Which strain along [100] under uniaxial stress gives ZrPtSe4 (P2/m) the volume per atom we want

So for ZrPtSe4 (P2/m), we're looking for the strain along [100] under uniaxial stress where the volume per atom comes out at 22.21 Å³, within 0.03 Å³. The runs are PBE+D3(BJ), done in VASP 6.6.1. The choices are -1.5, 0, +1.5 and +3 %. Those are the only settings we can run.

Start with +3 %. It comes out at 22.66 Å³.

The last value was too high. We know stretching a crystal usually gives it more volume. That tells us the side to search. +1.5 % is next, and it gives 22.42 Å³.

The straight line through the last two results reaches the target near +0.2 %. So next is 0 %, the closest we have. That gives 22.20 Å³.

That is close enough to 22.21 Å³. The search is done after three runs.